# Search over biaxial strain in the (001) plane for a target volume per atom of SrSiO3 (cubic perovskite)

At which biaxial strain in the (001) plane does the volume per atom of SrSiO3 (cubic perovskite) come to 9.723 Å³, within 0.008 Å³? Runs with r2SCAN in VASP were made to find out. Only the settings -1.5, -1, -0.5 and 0 % were available for the runs.

At 0 %, the first run gave 9.825 Å³.

So far the value had been too high. It is known that stretching a crystal usually gives it more volume. On that basis −1 % was chosen next, and it gave 9.723 Å³.

With this the target was reached within the tolerance. The search took two runs in total.